We want the biaxial strain in the plane normal to [001] that brings the pressure of Ti (hcp) to 3.2 GPa, to within 0.4 GPa. Calculations with PBE in the unnamed code are used to find it. Calculations are available only at the following settings: -2.47, -1.05, -0.64 and +4.03 %.

A first run at +4.03 % yields −4.5 GPa. So far the result is too low, and stretching a crystal lowers the pressure in it. The search therefore moves to −1.05 %, on the side that corrects this, and obtains 1.4 GPa.

Fitting a straight line to the last two runs places the target at about −2.60 %. We take −2.47 %, the nearest available setting, which yields 3.4 GPa. This meets the target within the tolerance, and the search is complete after three runs.